The question is which biaxial strain in the (11-20) plane gives ScInCdO4 (R3m) a volume per atom of 13.67 Å³, to within 0.02 Å³. I answered it with PET-OMAD-S calculations in UPET. Runs are only available at -3, -2, -1 and 0 %.

First run at 0 %, result 13.71 Å³. Since stretching a crystal usually gives it more volume and the value so far is too high, -2 % is the next setting to try. It gives 13.51 Å³. -2 % and 0 % bracket the target, so -1 % is next. It gives 13.61 Å³. So the search ends without a match. Between neighbouring settings -1 % and 0 % the result passes 13.67 Å³, but neither is close enough. Best is 0 %, giving 13.71 Å³. Interpolating linearly, 13.67 Å³ would be reached at about -0.4 %.